This memo reports a search among 11 crystals of space group R-3m for one with a density of 3.0 g/cm³, to within 0.3 g/cm³. Candidates are calculated one after another with PBE using VASP.

Known values of mean atomic mass for all candidates are given in the following table.

| candidate | mean atomic mass (u) |
|---|---|
| Fe2Co4SiPb | 73 |
| Rb2Sn2O3 | 65 |
| ZrSn3S8 | 59 |
| HfSn3S8 | 66 |
| Nb7Co6 | 77 |
| La2AlAgAu4 | 150 |
| GePbCl4 | 70 |
| Pb6As3P | 150 |
| SiCO4 | 17 |
| AlInTe2 | 99 |
| MgIn3 | 92 |

As earlier results for crystals of space group R-3m show, a higher mean atomic mass usually means a higher density. Candidates are chosen with this in mind. Starting with MgIn3 gives a density of 6.0 g/cm³. With the result too high, the search moves to ZrSn3S8, whose mean atomic mass is 59 u, a lower value. It yields 4.0 g/cm³. That is too high, so a crystal with a lower mean atomic mass is next: SiCO4, with a mean atomic mass of 17 u. It gives 2.1 g/cm³. After three runs, the search ends without a candidate. The guiding rule and the data collected place the required mean atomic mass between 17 u and 59 u, and no remaining untried candidate lies there. Closest result: SiCO4, with 2.1 g/cm³.